I searched 12 crystals with the half-Heusler structure for a Debye temperature of 401.4 K, with a tolerance of 9.0 K, calculating one candidate at a time with PBEsol in VASP 6.6.1. From earlier calculations I already had the volume per atom of each candidate:

| candidate | volume per atom (Å³) |
|---|---|
| InTlPt | 22.72 |
| NbFeSb | 17.02 |
| TaRuBi | 20.19 |
| NbRuP | 16.12 |
| AlInPt | 19.45 |
| TiGaAu | 18.13 |
| TiCoBi | 17.54 |
| LiInGe | 20.73 |
| CaAuAs | 22.75 |
| TiPtSi | 16.59 |
| MgAgBi | 24.33 |
| NaLiS | 19.40 |

In earlier results for crystals with the half-Heusler structure, the ones with a larger volume per atom mostly had a lower Debye temperature, which is what I used here. I started with CaAuAs, which gives 189.2 K. The value is too low, so TiPtSi is tried next for its smaller volume per atom of 16.59 Å³. It gives 373.7 K. That is too low. The next candidate has a smaller volume per atom. It is NbRuP, at 16.12 Å³, and it gives 410.0 K. This is the one, and the search ends here.